TaNb2AsO10 (Pm): reaching a set lattice parameter a by adjusting pressure

The aim of this search is the pressure that brings the lattice parameter a of TaNb2AsO10 (Pm) to 3.802 Å within 0.007 Å. All runs use PET-MAD-S 1.6 in UPET. For this question I am limited to the settings 0, 4, 8, 12 and 16 GPa, and I cannot place runs between them.

I started at 0 GPa, which gives 3.922 Å. The value so far was too high. Since pressure usually shortens the lattice parameters, I moved to 4 GPa, on the side this points to, and obtained 3.870 Å.

A straight line through the last two runs reaches the target at about 9.2 GPa. The nearest available setting is 8 GPa, which gives 3.832 Å. The linear estimate from the last two runs is about 11.2 GPa. At 12 GPa, the nearest setting I can use, the result is 3.804 Å. With that, the target of 3.802 Å is met within the tolerance, after four runs in total.